**Pressure as a control parameter for the density of BaSrZr2O6 (P4/mmm)**

Calculations with rigid-ion Morse in LAMMPS are used to locate the pressure at which BaSrZr2O6 (P4/mmm) has a density of 5.88 g/cm³, within 0.02 g/cm³. Calculations are available only at 0, 3, 6 and 12 GPa.

At 6 GPa, the starting point, the value is 5.91 g/cm³. So far the value is too high. It is known that pressure raises the density. The next run accordingly used 3 GPa and obtained 5.83 g/cm³. Between 3 GPa and 6 GPa no further setting is available, and neither of their results lies within the tolerance of the target value. The target, 5.88 g/cm³, would be reached at about 4.9 GPa on a straight line between them. The closest result is that of 6 GPa, 5.91 g/cm³.